Goal: an electron affinity of 1.5 eV, within 0.1 eV, among 9 films that contain nitrogen. Method: r2SCAN in GPAW 26.7.0, applied to one candidate after another.

The following table lists the band gap of the candidates. All values come from earlier calculations.

```
candidate       crystal structure    film  band gap (eV)
AlB3P2N2(010)                  Cm   7.6 Å          1.051
BN(10-10)                wurtzite   4.4 Å          5.056
AlB2N3(010)                    Cc   8.0 Å          2.989
CuSi2N3(110)               Cmc2_1  14.2 Å          2.361
In3AsPN(11-20)               P3m1   4.0 Å          1.844
BaCSNCl(010)               P2_1/m   9.3 Å          4.496
YN(110)                 rock salt   8.6 Å          0.189
ZnSiN2(100)                Pna2_1   5.2 Å          2.638
Ge3N4(0001)                P6_3/m   4.6 Å          0.709
```

Earlier results for films that contain nitrogen show a trend. Those with a larger band gap mostly have a smaller electron affinity. We use this to guide the choice. The first candidate is CuSi2N3(110). Its electron affinity comes out as 2.2 eV. The last result is too high. So the next candidate has a larger band gap: AlB2N3(010), at 2.989 eV. It gives 2.5 eV. The rule of thumb does not hold for AlB2N3(010). Its result moved away from the target. Clearly, the band gap is not the only factor. We are above the target. We pick a crystal with a larger band gap. That is BaCSNCl(010), with 4.496 eV, and it gives 1.4 eV. This crystal is the one sought. The search took three runs.